**Adjustment of biaxial strain in its plane to set the maximum zone-centre phonon frequency without LO shift of Sb2S3 (single layer)**

Target: maximum zone-centre phonon frequency without LO shift of Sb2S3 (single layer) equal to 294 cm⁻¹ ± 1 cm⁻¹, varying the biaxial strain in its plane. Method: PBEsol, run in VASP. Calculations are available only at the following settings: -1, -0.5, 0, +0.5 and +1 %.

Run 1: at +1 %, result 283 cm⁻¹.

An extreme setting was used first and gave a value below the target. The search is thus confined to the settings on the opposite side, of which +0.5 % is taken next. It yields 286 cm⁻¹.

From the last two runs a linear estimate gives about −0.83 %, so the next run is at −1 %, the nearest setting to it. It returns 297 cm⁻¹.

Assuming a straight line through the last two results, the target lies near −0.59 %. The run is made at the closest available setting, −0.5 %, and gives 294 cm⁻¹.

The tolerance is met, and no further runs are needed. The search took four runs.